# The strain along [1-100] under uniaxial stress needed for a target band gap in ZrHfS4 (P-3m1)

Goal: find the strain along [1-100] under uniaxial stress that brings the band gap of ZrHfS4 (P-3m1) to 0.487 eV, give or take 0.005 eV. Method: LDA, code: GPAW. The crystal structures were relaxed beforehand with PBE+D3(BJ), not with the method used for these values. Only -2.4, -1.6, -0.8 and 0 % are available as settings for a run.

A first calculation at -0.8 % yields 0.515 eV.
That is too high, and a single run does not tell us which way to go, so we make a second run at 0 %. It gives 0.542 eV.
A straight line through the last two runs reaches the target at about -1.63 %. The nearest setting we can use is -1.6 %, and it gives 0.484 eV.
That meets the target of 0.487 eV within the tolerance, so no further runs are needed.